Here we look for the strain along [100] under uniaxial stress at which the transverse strain of NbV2WO8 (P2/m) equals −0.3 %, within 0.1 %, based on PBE calculations in VASP 6.6.1. Runs are available only at the following settings: -1.5, -0.75, +0.75 and +1.5 %.

The search starts at −0.75 %, which gives 0.3 %.

So far the result is too high. It is known that a crystal that is stretched in one direction usually shrinks across it, which points the search toward +1.5 %. That run gives −0.6 %.

A linear estimate from the last two runs points to about +0.75 %. The run is made at +0.75 %, the nearest available setting, and yields −0.3 %.

This is close enough to −0.3 %, so no further runs are needed.